## Finding the strain along [001] under uniaxial stress that gives MgZn5O6 (C222) a wanted transverse strain

Question: what strain along [001] under uniaxial stress gives MgZn5O6 (C222) a transverse strain of 0.7 %, within 0.1 %? Runs at several settings with PBEsol in VASP 6.6.1 answer it. Only the following settings can be run: -3, -1.5, +1.5 and +3 %.

At -3 % the result is 1.3 %. The value so far is too high. Since a crystal that is stretched in one direction usually shrinks across it, the next setting should lie on the side that corrects this, so the next run uses +1.5 %. It gives -0.6 %.

A straight line through the last two runs reaches the target at about -1.6 %. The nearest available setting is -1.5 %, which gives 0.7 %. Since this lies within the tolerance, the setting is accepted and the search ends.